**Finding the strain along [001] under uniaxial stress that gives Ag5PS4Cl2 (Amm2) a chosen volume per atom**

At what strain along [001] under uniaxial stress does the volume per atom of Ag5PS4Cl2 (Amm2) come to 20.601 Å³, give or take 0.010 Å³? This search answers the question with PBEsol calculations run in the unnamed code. Runs are available at 0, +1, +2 and +3 % and at no other settings.

A first calculation at 0 % returns 20.519 Å³. The value obtained so far is too low. Since stretching a crystal usually gives it more volume, the next run uses +1 %, which gives 20.580 Å³. Since the last step helped but did not go far enough, we move on in the same direction to +2 %. The result is 20.630 Å³. The target of 20.601 Å³ is bracketed by the results of the adjacent settings +1 % and +2 %, and neither result lies within the tolerance. This ends the search without a match. The best available is +1 %, with 20.580 Å³, while a straight line between the two results gives about +1.4 % as the setting that would reach the target.